## Finding the biaxial strain in the (0001) plane that sets the volume per atom of ZnBeTeSe (P3m1)

At what biaxial strain in the (0001) plane does the volume per atom of ZnBeTeSe (P3m1) reach 21.987 Å³, to within 0.030 Å³? We answer this with calculations using PBEsol in Quantum ESPRESSO. Only the settings -1.5, -1, -0.5 and 0 % can be computed. Intermediate values are not available.

At 0 % the calculation gives 22.140 Å³. Our value is too high at this stage. Since stretching a crystal usually gives it more volume, the next setting to try is -0.5 %, and it gives 21.970 Å³. The value is now close enough to 21.987 Å³, and no further runs are needed. Interpolated between the runs, the setting for exactly 21.987 Å³ comes out at about -0.450 %.